At which shear strain between [001] and [110] does the isotopically pure lattice thermal conductivity at 300 K of AlAs (zinc blende) come to 74.00 W/(m K), to within 0.20 W/(m K)? This is answered here by PBEsol calculations using the unnamed plane-wave code. Only the settings 0, +1.5, +3 and +4.5 % can be used for runs.

The first run, at +4.5 %, gives 70.00 W/(m K). At the outermost setting used in the first run, the value came out too low, which leaves only the settings on one side. Of these, +3 % is taken next and gives 72.59 W/(m K).

On a straight line through the last two results the target lies near +2.2 %. This is approximated by +1.5 %, which gives 74.02 W/(m K). Agreement with the target within the tolerance is reached, and the search is closed, three runs having been made.